We seek the biaxial strain in its plane at which In2SeS (single layer) attains a mean nearest-neighbour distance of 2.5920 Å to within 0.0020 Å, determining it through MS2 calculations in GPAW. Calculations are available only at -1.2, 0, +1.2 and +2.4 %, so the answer has to be drawn from these settings.

The first run, at 0 %, gives 2.5802 Å.

The result so far was too low, and since stretching a crystal usually moves its atoms apart, the next run used +1.2 %, which gave 2.5913 Å. The result is therefore close enough to the target, and the search concluded after two runs.